Target: a minimum direct gap of 2.13 eV for Ga8AsP7 (F-43m), within 0.02 eV. Setting varied: biaxial strain in the (111) plane. Method: HSE06@PBE in GPAW. Keep in mind that the geometries come from an earlier relaxation with PBE. Keep in mind that the calculations are available at 0, +0.75, +1.5 and +2.25 % and at no other settings.

Run 1 is at +2.25 % and yields 1.68 eV. Starting from an extreme setting, the first result was too low. Settings on that side are exhausted by definition, so we move inward to +0.75 %. The result there is 2.02 eV. A linear estimate from the last two runs puts the target near +0.26 %. We run at 0 %, the closest available setting, and get 2.14 eV. This falls inside the tolerance, so no further runs are needed. In total the search took three runs.